### Finding the share of Se replaced by S that gives Y4P2Se3 (P-43m) the lattice parameter a I want

The aim is to locate the share of Se replaced by S for which the lattice parameter a of Y4P2Se3 (P-43m) comes to 6.6183 Å within 0.0090 Å, using PBE in GPAW. The calculations can only be done at 0, 33.3, 66.7 and 100 %, not at values in between.

The first run, at 33.3 %, gives 6.5486 Å. The value is below the target. With only one run there is no way to know which direction helps, so a second calculation at 66.7 % follows and yields 6.4806 Å. The change went the wrong way, so the next run is at 0 %, on the other side. That yields 6.6135 Å. That is within the tolerance of the target, so the search stops here.